# The strain along [1-100] under uniaxial stress that gives AlP (wurtzite) a chosen volume per atom

At what strain along [1-100] under uniaxial stress does the volume per atom of AlP (wurtzite) come to 20.263 Å³, within a tolerance of 0.020 Å³? Calculations with PBEsol in VASP are used to find out. For this question the available runs cover -2, -1, 0, +1 and +2 % only.

A first calculation at 0 % returns 20.468 Å³.
The value so far is too high, and since stretching a crystal usually gives it more volume, the next setting to try is -2 %, which gives 20.275 Å³.
This meets the target of 20.263 Å³ within the tolerance, and the search is complete.